### Finding a crystal with a given Debye temperature among crystals of space group C2/m

The aim was to find, among 17 crystals of space group C2/m, one whose Debye temperature is 620 K to within 20 K, calculating candidates one after another with PBEsol in VASP. Earlier calculations provide the volume per atom for the candidates, as summarised in the table.

| candidate | volume per atom (Å³) |
|---|---|
| Lu2ScAlO6 | 11.03 |
| TaSb2 | 22.15 |
| Cs2CuAuO2 | 27.43 |
| Mg | 22.55 |
| HfGeO4 | 12.68 |
| Na2LiCo3O6 | 8.89 |
| Sr2Sb2S3O2 | 21.33 |
| Sc2Ga2InN5 | 10.82 |
| Ba4Sr2H3N3 | 20.83 |
| LiCrS2 | 14.91 |
| TiZnO3 | 11.54 |
| Sc3In2N5 | 11.75 |
| MgH4Cl2O2 | 12.39 |
| Pb4Te2SeS | 30.05 |
| LaY2Cu3O6 | 15.91 |
| AlIn4N5 | 11.76 |
| Y2Hf2O7 | 15.90 |

Earlier results for crystals of space group C2/m show that those with a larger volume per atom mostly have a lower Debye temperature, which guides the choice among these candidates.

The first candidate is TiZnO3, whose Debye temperature comes out as 444 K. As this falls short of the target, we moved to Na2LiCo3O6, a crystal with a smaller volume per atom (8.89 Å³), which gives 677 K. The last two results, taken on a straight line, call for a volume per atom near 9.54 Å³, and the best match remaining, Sc2Ga2InN5 with 10.82 Å³, gives 633 K. This is within the tolerance, so the crystal sought has been found after three runs.